The aim is to find, among 9 crystals that contain germanium, a crystal whose longitudinal speed of sound is 4.66 km/s within 0.20 km/s. Each candidate is calculated in turn with PBEsol in VASP. From earlier calculations, the mean nearest-neighbour distance of every candidate is already known.

| candidate | structure | mean nearest-neighbour distance (Å) |
|---|---|---|
| SiGe3O8 | Immm | 1.83 |
| GeSb | rock salt | 2.87 |
| Ti4Ni4SiGe3 | P-43m | 2.40 |
| GeO2 | I4_1/amd | 1.88 |
| PtGeO2 | R-3m | 2.03 |
| Si4GeSn | I-4m2 | 2.41 |
| TiMoGe | P3m1 | 2.60 |
| RuWGe2 | Heusler | 2.65 |
| Si3GeC4 | P-43m | 1.90 |

For crystals that contain germanium, earlier results show that the longitudinal speed of sound is mostly lower when the mean nearest-neighbour distance is larger, so the next candidate is chosen with that in mind. The first candidate is Ti4Ni4SiGe3, and its longitudinal speed of sound comes out as 6.67 km/s. Too high, so the search moves to a larger mean nearest-neighbour distance. GeSb, at 2.87 Å, gives 4.16 km/s. Too low, so the search moves to a smaller mean nearest-neighbour distance. RuWGe2, at 2.65 Å, gives 4.79 km/s. Its result matches the target of 4.66 km/s within the tolerance, and the search stops after three runs.